Tuning the volume per atom of NaLiB2O4 (I-4) by strain along [110] under uniaxial stress

We look for the strain along [110] under uniaxial stress at which the volume per atom of NaLiB2O4 (I-4) reaches 8.09 Å³, within 0.01 Å³, using PET-OMat-S in UPET. The available settings are -3.6, -2.4, -1.2 and 0 %, and runs are limited to these.

First, at 0 %: 8.12 Å³. Next comes -1.2 %, chosen because stretching a crystal usually gives it more volume and the value so far is too high. This run gives 8.09 Å³. The target of 8.09 Å³ is thus met within the tolerance after two runs.